Among 12 crystals of space group P3m1, we seek one with a volume per atom of 23.8 Å³ to within 0.7 Å³, calculating the volume per atom with PBE in VASP for one candidate at a time.

For each candidate, the mean atomic mass is available in advance and is shown below.

```
candidate  mean atomic mass (u)
AlGa5N6                   38.30
Zn4SO3                    42.70
Cd5HgS6                   79.58
GaBiTe2Se                122.57
ScTl2PtN3                 98.69
Be2CdO3                   29.74
MgZn3Se3S                 61.18
Sr2BeTe3                  94.51
CrSiS                     37.38
Si2Cl                     30.54
Ga3SbP2                   65.48
ZrNb2N4                   47.58
```

In the case of crystals of space group P3m1, earlier work shows that a higher mean atomic mass is largely associated with a larger volume per atom, and the search is steered accordingly. AlGa5N6 is calculated first and gives 11.6 Å³. Since the result lies below the target, the next candidate should have a higher mean atomic mass. The choice is Cd5HgS6 (79.58 u), giving 26.3 Å³. From a linear estimate through the last two points, the target should lie at a mean atomic mass of approximately 72.56 u. We therefore calculate Ga3SbP2 (65.48 u), the nearest remaining candidate, obtaining 23.8 Å³. Agreement with 23.8 Å³ is achieved within the tolerance, identifying this crystal as the one sought.